The aim is to find which of 11 crystals of three elements has a mean nearest-neighbour distance of 2.1412 Å within 0.0400 Å. Calculations with r2SCAN+D4 in VASP treat the candidates one after the other. The candidates and their known mean atomic mass are as follows.

| candidate | mean atomic mass (u) |
|---|---|
| AlB3N4 (P-6m2) | 14.43 |
| TlAuSe2 (I-4m2) | 139.82 |
| Al2AsP (R-3m) | 39.96 |
| CsCdSb (P4/nmm) | 122.36 |
| MgCdO2 (P3m1) | 42.18 |
| MgZn7Si4 (P-43m) | 49.53 |
| InSbSe3 (R3m) | 94.70 |
| NaMgAs (P4/nmm) | 40.74 |
| Al2SbP (P3m1) | 51.67 |
| Bi3SbTe6 (Pm) | 151.43 |
| Li5BiO (F-43m) | 37.10 |

Among crystals of three elements, earlier results indicate that the mean atomic mass and the mean nearest-neighbour distance mostly rise together, with a higher mean atomic mass pointing to a larger mean nearest-neighbour distance. This guides the search. Our first calculation, for TlAuSe2, gives 2.7069 Å. A lower mean atomic mass should lower the result, so we calculate Al2SbP, with 51.67 u, and find 2.4466 Å. Since the result is too high, the next candidate has a lower mean atomic mass. AlB3N4 (14.43 u) gives 1.5564 Å. From a straight line through the two most recent results, the target corresponds to a mean atomic mass of about 38.89 u. The closest remaining crystal is Al2AsP (39.96 u), with a result of 2.5434 Å. A straight line through the last two results puts the target at a mean atomic mass of about 29.56 u. Of the remaining candidates, Li5BiO comes closest (37.10 u) and gives 2.1412 Å. With this result inside the tolerance, the search identifies this crystal and concludes after five runs.